**Searching over the biaxial strain in the (0001) plane for a target volume per atom in ZrS2 (CdI2 type)**

At what biaxial strain in the (0001) plane does the volume per atom of ZrS2 (CdI2 type) reach 21.1 Å³, to within 0.1 Å³? We answer this with calculations using PBE+D3(BJ) in GPAW 26.7.0. The set of available settings is limited to -4.5, -3, -1.5 and 0 %.

We start at 0 %, which gives 21.7 Å³.
The current value is too high, and stretching a crystal usually gives it more volume. This points towards -3 %, where the result is 20.6 Å³.
A linear estimate from the last two runs puts the target at about -1.6 %. The nearest setting we can use is -1.5 %, giving 21.1 Å³.
This result is close enough to the target, so no further runs are needed.